### Which biaxial strain in the (100) plane brings Sc2AlGaO6 (Cm) to the wanted density

You wanted to know at which biaxial strain in the (100) plane Sc2AlGaO6 (Cm) has a density of 4.23 g/cm³, to within 0.01 g/cm³. I ran PBEsol in VASP 6.6.1 at several settings to find out. Runs are possible at 0, +1.2, +2.4 and +3.6 % and at no setting in between.

I started at 0 %, which gave 4.28 g/cm³. With the current value too high, and given that stretching a crystal usually lowers its density, the sensible next step was +2.4 %. It produced 4.17 g/cm³. From a linear estimate through the last two runs, the target should be at about +1.1 %. At +1.2 %, the nearest available setting, the result was 4.23 g/cm³. This lands close enough to the target of 4.23 g/cm³, and the search ended after three runs.